For SrGaSiH (P3m1), the biaxial strain in the (10-10) plane is sought at which the strain normal to the plane equals 0.548 % to within 0.100 %. The runs were made in GPAW 26.7.0 with PBEsol. Calculations can be carried out only at the following settings: -2.4, -1.2, +1.2 and +2.4 %.

A first run was made at +2.4 %, giving −1.113 %. It is known that a crystal that is stretched in a plane usually gets thinner across it. As the current value is too low, +1.2 % is chosen for the next run, and a value of −0.556 % is obtained. A linear estimate from the last two runs places the target near −1.2 %. The closest available setting is −1.2 %, where 0.572 % was obtained. The tolerance is met, so the search is ended here.